## A search among crystals of space group P6_3mc for a given band gap

We want to find, among 9 crystals of space group P6_3mc, one whose band gap is 0.40 eV to within 0.10 eV. Each candidate is calculated in turn with TPSS in VASP.

Each candidate's mean atomic mass is known in advance, as shown in the following table.

| candidate | mean atomic mass (u) |
|---|---|
| NbSiC2 | 36 |
| MgSe | 52 |
| HfSi2C3 | 45 |
| TiSi2C3 | 23 |
| MgO | 20 |
| MgS | 28 |
| MoN | 55 |
| SiC | 20 |
| LiRuN | 41 |

The choice is guided by a pattern seen in earlier results for crystals of space group P6_3mc: a higher mean atomic mass mostly comes with a smaller band gap.

A first calculation for MgS gives a band gap of 3.62 eV. That is too high, so a crystal with a higher mean atomic mass is next: MoN, whose mean atomic mass is 55 u. It gives 0.00 eV. Fitting a straight line through the two most recent results gives a mean atomic mass of about 52 u, and the nearest remaining candidate, MgSe at 52 u, yields 2.83 eV. The search ends here without a match. Going by the results so far and the rule that guided the search, the crystal we are after should have a mean atomic mass between 52 u and 55 u, but none of the candidates we have not yet tried falls in that range. The closest result came from MoN, at 0.00 eV.